# Exercise: setting the density of VSnSe4 (P-3m1) by changing the biaxial strain in the (0001) plane

Using PBE+D3(BJ) in GPAW 26.7.0, we search for the biaxial strain in the (0001) plane at which the density of VSnSe4 (P-3m1) equals 5.976 g/cm³ within 0.006 g/cm³. Keep in mind that runs exist for 0, +0.75, +1.5 and +2.25 % only.

We start at 0 % and get 6.014 g/cm³.
We move to +1.5 %, since the value so far is too high and stretching a crystal usually lowers its density. This run gives 5.932 g/cm³.
Drawing a straight line through the last two results, we expect the target at about +0.70 %. We run at the closest available setting, +0.75 %, and get 5.972 g/cm³.
The result is within the tolerance, and the search is finished after three runs.